For NbAs (I4_1md), the shear strain between [100] and [001] is varied until the mean nearest-neighbour distance comes within 0.001 Å of 2.624 Å. All runs use r2SCAN in VASP 6.6.1. Only 0, +1.8, +3.6 and +5.4 % can be used as settings.

The search starts at +1.8 %. The result there is 2.617 Å.
This is too low. One run does not show which way to go, so a second run is made at +3.6 %. It gives 2.609 Å.
By a straight line through the last two results, the target lies at about +0.2 %. 0 % is the nearest setting that can be used. It gives 2.624 Å.
The search ends here, after three runs. The result is within the tolerance.